**A target effective electron mass among crystals of space group C222_1**

An effective electron mass of 0.458 mₑ, within 0.020 mₑ, is the target for a search among 9 crystals of space group C222_1. Each candidate is calculated in turn with PBE in Quantum ESPRESSO 7.5. Earlier calculations give the band gap of every candidate, as listed in the following table.

| candidate | band gap (eV) |
|---|---|
| Li2CdGeO4 | 2.47 |
| Li2CdSiO4 | 2.91 |
| Li2AlGaO4 | 3.86 |
| AlGaBP3 | 1.23 |
| AlGaBAs3 | 1.12 |
| GaIn2P3 | 0.72 |
| AlGaBSb3 | 0.51 |
| Li2GaInO4 | 2.33 |
| AlGaBN3 | 3.01 |

Earlier results for crystals of space group C222_1 show that those with a larger band gap mostly have a larger effective electron mass. For crystals of space group C222_1, this is used to guide the choice.

The effective electron mass of GaIn2P3, taken first, comes out as 0.056 mₑ. As the last value lies below the target, Li2AlGaO4, with a larger band gap of 3.86 eV, follows. It yields 0.456 mₑ. This crystal is therefore the one sought, and the search ends after two runs.